We searched for the strain along [111] under uniaxial stress that brings the density of Al2CoRu (Heusler) to 7.03 g/cm³ within 0.01 g/cm³, calculating each setting with PBE in the unnamed plane-wave code. The available runs are restricted to -2.4, -1.6, -0.8 and 0 %, and intermediate settings were not computed.

The first run, at -2.4 %, gives 7.12 g/cm³. Given that stretching a crystal usually lowers its density, a value that is too high points toward -0.8 %, and the run there gave 7.06 g/cm³. By a linear estimate from the last two results the target lies near 0.00 %, so the next run was at 0 %, the closest available, giving 7.03 g/cm³. That is close enough to the target, 7.03 g/cm³, and the search stops here after three runs.

A complete list of these runs, in the order in which they were made, is given in the table that follows.

\begin{tabular}{lr}
\hline
strain (\%) & density (g/cm³) \\
\hline
-2.4 & 7.12 \\
-0.8 & 7.06 \\
0 & 7.03 \\
\hline
\end{tabular}